Among 9 point defects in crystals that contain scandium, which one has a defect formation energy of 2.94 eV, within 0.20 eV? To answer this, we calculate the defect formation energy with SevenNet-l3i5 in SevenNet 0.13.0, one candidate after another.

The table below gives the outward shift of the neighbours of each candidate, taken from earlier calculations.

| candidate | crystal structure | defect | mean outward shift of neighbours (Å) |
|---|---|---|---|
| Ba2ScTaO6 | P4/mmm | Ba vacancy, cell of 29 atoms | 0.068 |
| Sc3In2N5 | C2/m | N vacancy (next to 4 In and 2 Sc), cell of 29 atoms | -0.029 |
| YScInN3 | P3m1 | In vacancy, cell of 23 atoms | 0.117 |
| ScGaN2 | Imma | N vacancy (next to 3 Ga and 3 Sc), cell of 31 atoms | 0.031 |
| Sc5Si3 | P6_3/mcm | Sc vacancy (15-fold site), cell of 31 atoms | 0.020 |
| ScAl2GaO6 | R3 | Ga-on-Al antisite (site 1 of 2), cell of 40 atoms | 0.064 |
| Sc2InN3 | P2_1/m | In vacancy, cell of 23 atoms | 0.117 |
| Sc3Al2N5 | C2/m | Sc vacancy (site 1 of 2), cell of 29 atoms | 0.136 |
| Sc3Al3GaIn4BN12 | P3 | N vacancy (site 1 of 8), cell of 23 atoms | 0.463 |

Earlier results suggest a rule that holds for point defects in crystals that contain scandium. Where the outward shift of the neighbours is larger, the defect formation energy is mostly higher as well. We follow this rule in choosing candidates.

1. The first candidate is the N vacancy in Sc3In2N5. Its defect formation energy comes out as 1.45 eV.
2. Too low. We move to a larger outward shift of the neighbours and select the Ga-on-Al antisite in ScAl2GaO6, with 0.064 Å. There the value is 3.04 eV.

The search is complete after two runs. This is the crystal sought.